We determine the strain along [010] under uniaxial stress at which the maximum zone-centre phonon frequency without LO shift of FeCoF4 (Cmmm) reaches 470.6 cm⁻¹ within 0.8 cm⁻¹, using vdW-DF-C09 calculations in SIESTA. Within this study, simulations are restricted to -2.4, -1.6, -0.8 and 0 %.

We start at 0 % and obtain 461.8 cm⁻¹.

With the first run at an extreme setting falling short of the target, the search continues only toward the remaining side. At −0.8 %, the value is 462.5 cm⁻¹.

Still short of the target after a step in the right direction, the search continues at −1.6 %, yielding 471.1 cm⁻¹.

This lies within the tolerance of the target, so the search ends after three runs.

The interpolated setting for exactly 470.6 cm⁻¹ is about −1.553 %.